This section describes a search among 9 crystals of space group C2/m for a band gap of 1.9 eV, within a tolerance of 0.2 eV. Each candidate was calculated in turn with HSE06 as implemented in the unnamed code. We did not relax the structures again. They had already been relaxed with r2SCAN.

Before the search, the mean atomic mass of each candidate was already available. It is listed below.

\begin{tabular}{lr}
\hline
candidate & mean atomic mass (u) \\
\hline
Mg2SiGeO6 & 24.5 \\
NbGaO4 & 37.8 \\
V2GeC & 46.6 \\
Zr6C5 & 55.2 \\
Si4Sn & 46.2 \\
Mg2GeSnO6 & 33.6 \\
Sc2Si2O7 & 23.5 \\
Lu2O3 & 79.6 \\
HfZn3AlGa2 & 77.3 \\
\hline
\end{tabular}

The choice is guided by earlier results for crystals of space group C2/m: those with a higher mean atomic mass mostly have a smaller band gap.

1. For the first candidate, Zr6C5, the calculation yields a band gap of 0.0 eV.
2. This is too low, so the next candidate should have a lower mean atomic mass. We chose NbGaO4, with a mean atomic mass of 37.8 u, which gives 5.1 eV.
3. A straight line through the last two results puts the target at a mean atomic mass of about 48.7 u. Of the candidates left, V2GeC comes nearest (46.6 u), and it gives 0.0 eV.
4. The linear estimate based on the last two results is a mean atomic mass of about 43.3 u. We therefore calculated Si4Sn, whose mean atomic mass of 46.2 u is the closest among those left, and obtained 0.7 eV.

After four runs, the search was stopped without a match. Read together with the selection rule, the computed values point to a mean atomic mass between 37.8 u and 46.2 u, but none of the remaining candidates lies in that range. Of all results, that of Si4Sn came closest, at 0.7 eV.